Locating a target degree of spin polarisation near the Fermi level within crystals of space group R-3m

Among 9 crystals of space group R-3m, a crystal with a degree of spin polarisation near the Fermi level of 65 % (tolerance 1 %) is sought. Each candidate is calculated separately with PBEsol in SIESTA 5.4.2. Structures used in these calculations had been relaxed with PBE.

Known values of mean atomic mass for all candidates:

```
candidate,mean atomic mass (u)
Co3Pd3Sn2,91.7
Co2Au3,141.8
CoRh,80.9
Co2Cu3,61.7
FePd,81.1
Co2Ag3,88.3
FeNi2Pt,92.1
MnPd,80.7
NiPt,126.9
```

Selection rule, valid for crystals of space group R-3m: a higher mean atomic mass mostly indicates a higher degree of spin polarisation near the Fermi level, according to earlier results.

For MnPd, the first crystal calculated, the degree of spin polarisation near the Fermi level comes out as 56 %.

To raise the result, FeNi2Pt is chosen, whose mean atomic mass is higher (92.1 u). Its value is 66 %.

This crystal is the one sought, and the search ends.